### Searching over share of Sn replaced by Pb for a target lattice parameter c in CoSn2 (I4/mcm)

Our question: at what share of Sn replaced by Pb does the lattice parameter c of CoSn2 (I4/mcm) reach 5.5094 Å, within 0.0100 Å? We answer it with PET-OMat-S calculations in UPET. The answer must come from the settings we can actually run. Those are 0, 25, 50, 75 and 100 %, and only those.

We begin with a run at 100 %. It returns 5.7110 Å. We started at the extreme setting. The value was too high. So we can only move in one direction, and 75 % comes next. It gives 5.6693 Å. That step helped, but not enough. We take the next one in the same direction, to 25 %. It returns 5.5144 Å. This is close enough to the target of 5.5094 Å. We stop here.